### Selection among crystals that contain tellurium by density

Candidates are calculated one after another until one has a density of 6.38 g/cm³, within 0.10 g/cm³. The pool holds 16 crystals that contain tellurium. The method is PBEsol in the unnamed plane-wave code. For each candidate, the mean atomic mass is known in advance:

| candidate | structure | mean atomic mass (u) |
|---|---|---|
| MgCd3Te4 | R3m | 109 |
| HgTe5 | Pmna | 140 |
| Ge4TeS3 | R-3m | 64 |
| Mg2CdHgTe4 | P3m1 | 109 |
| CdAg2PbTeS3 | Cm | 95 |
| GeSnTe2 | Fd-3m | 112 |
| GaInTe2 | I4cm | 110 |
| GeSn2Te2Se2 | C2/m | 103 |
| In2TeS | P2_1/m | 97 |
| Pb2Sb2Te5 | Cm | 144 |
| CuPbTe2 | P4/nmm | 131 |
| Pd6Te5Se | R32 | 113 |
| Hg4Sn2Te3Se3 | Cm | 138 |
| HgTe | zinc blende | 164 |
| Al2TeSeS | Cc | 59 |
| In2TeSe | P4/mmm | 109 |

This search draws on earlier results for crystals that contain tellurium. In those, the density was mostly higher when the mean atomic mass was higher. The next candidate is chosen accordingly.

1. Candidate one is Pd6Te5Se. The calculated value is 9.15 g/cm³.
2. The value is too high. The search moves to a lower mean atomic mass. For Al2TeSeS, with 59 u, the result is 3.69 g/cm³.
3. The linear estimate from the last two results is a mean atomic mass of roughly 86 u. CdAg2PbTeS3, with 95 u, is the closest of those left, and its result is 5.95 g/cm³.
4. The last two results, joined by a straight line, suggest a mean atomic mass of about 102 u. Among those left, GeSn2Te2Se2 (103 u) is closest, and it gives 6.29 g/cm³.

With this result the search is complete after four runs. This crystal is the answer.